For Sn2SeS (single layer), the share of Sn replaced by Ge was sought at which the lattice parameter a equals 3.8924 Å, within 0.0100 Å. The answer was obtained from PBEsol calculations in GPAW. Only 0, 16.7, 50, 83.3 and 100 % are available as settings for these runs.

A first run was made at 50 % and gave 3.9897 Å.

Too high a value was obtained, and one run does not show which way to go. A second run at 100 % gave 3.8460 Å.

From a straight line through the last two runs, the target is expected at about 84 %. The closest available setting is 83.3 %, and it gave 3.8986 Å.

This agrees with the target of 3.8924 Å within the tolerance. In total, three runs were made.

The table below gives every run mentioned above, in the sequence in which it was carried out.

```
share replaced (%)   a (Å)
50                  3.9897
100                 3.8460
83.3                3.8986
```